To find out at which biaxial strain in its plane the ionisation energy of Bi2Te2Se (single layer) equals 5.414 eV within 0.009 eV, a series of PBE+D3 runs was made in CP2K. Keep in mind that results exist only at -0.75, 0, +0.75 and +1.5 %.

We start at 0 %, which gives 5.349 eV. The target is higher than that, but one point isn't enough to know which way to go. A run at +1.5 % gives 5.445 eV. Going by a straight line through the last two runs, the target should be at about +1.02 %. Running at the nearest setting, +0.75 %, gives 5.408 eV. It is within the tolerance, so the search is done after three runs.